We search among 10 crystals that contain gallium for one with a density of 4.0 g/cm³. A difference of 0.1 g/cm³ is allowed. Each candidate is calculated in turn with LDA in CP2K. For each candidate we already know the mean atomic mass:

| candidate | structure | mean atomic mass (u) |
|---|---|---|
| Ga2Tl2Te3Se | Fmm2 | 126.25 |
| Ga2Sb2As3P | R3m | 79.84 |
| Sc2AlGaN4 | R3m | 30.33 |
| GaB5P3N3 | Amm2 | 21.56 |
| AlGa2B3N6 | P3m1 | 23.57 |
| GaGeTe | R-3m | 89.98 |
| CaMgGaAgSe4 | I-4 | 69.73 |
| Al2GaIn2N5 | Cm | 42.34 |
| Ga3In3SbAs5 | Cm | 87.50 |
| GaCd2AgSe2S2 | Fmm2 | 78.06 |

Earlier results for crystals that contain gallium show a pattern. Those with a higher mean atomic mass mostly have a higher density. We use this to choose the next candidate.

1. The search begins with GaCd2AgSe2S2, which gives 5.4 g/cm³.
2. This is too high. So we pick a crystal with a lower mean atomic mass: Al2GaIn2N5, with 42.34 u. It gives 5.8 g/cm³.
3. The result for Al2GaIn2N5 moved away from the target, against the rule of thumb. So the mean atomic mass is not all that counts. We continue the search. To bring the value down, the search turns to AlGa2B3N6, which has a lower mean atomic mass of 23.57 u. Its result is 4.0 g/cm³.

With this crystal the search is complete.